Required biaxial strain in the (001) plane for a given density of Pt5Rh3 (I4/mmm)

I need the biaxial strain in the (001) plane at which Pt5Rh3 (I4/mmm) has a density of 18.296 g/cm³, with a tolerance of 0.010 g/cm³. To find it I ran PBEsol calculations in the unnamed code at several settings. Runs are available only at -0.5, 0, +0.5 and +1 %.

My first setting was 0 %, which gives 18.441 g/cm³. It is known that stretching a crystal usually lowers its density. The value I have is too high, so I stepped to +0.5 % on the appropriate side and obtained 18.364 g/cm³. From the last two runs, a linear estimate points to about +0.94 %, so I chose +1 % as the nearest available setting. It gives 18.290 g/cm³. The result is within tolerance of the target, so no further runs are needed. Total: three runs.